I looked for a Young's modulus of 94.03 GPa, within 8.00 GPa, among 13 crystals that contain gallium. Each candidate was calculated in turn, using PBEsol in the unnamed code.

Earlier calculations give the mean nearest-neighbour distance for each candidate:

```
candidate,mean nearest-neighbour distance (Å)
MgGaInTe4 (I-4),2.684
Sc3ZnGaCdO8 (R3m),2.035
GaBiTeO6 (P312),1.996
LaGa2Ag3O6 (C2/m),2.059
MnGaInTe4 (I-4),2.670
Al2Ga3InAs4N2 (Cm),2.129
Sc3AlGa2N6 (C2/m),2.113
GaNi7P2 (I4/mmm),2.268
Ga3In3SbAs5 (Cm),2.512
Zr2GaSb3 (P-4m2),2.890
Lu2AlGaO6 (R3),1.993
Al2GaB3P6 (P3m1),2.093
Al2Ga2SiO8 (C2/m),1.778
```

Among crystals that contain gallium, a larger mean nearest-neighbour distance mostly goes with a lower Young's modulus. That guides the choice here.

I started with MnGaInTe4, which gave 39.54 GPa. That is too low, so I picked a crystal with a smaller mean nearest-neighbour distance: Ga3In3SbAs5, at 2.512 Å. It gave 77.58 GPa. The value was too low, so the next candidate needed a smaller mean nearest-neighbour distance. GaNi7P2 has 2.268 Å. Its result was 218.74 GPa. The search came up empty after three runs. For a target of 94.03 GPa, the results and the search rule say the mean nearest-neighbour distance should lie between 2.268 Å and 2.512 Å. No untried candidate does. Ga3In3SbAs5 was the closest, at 77.58 GPa.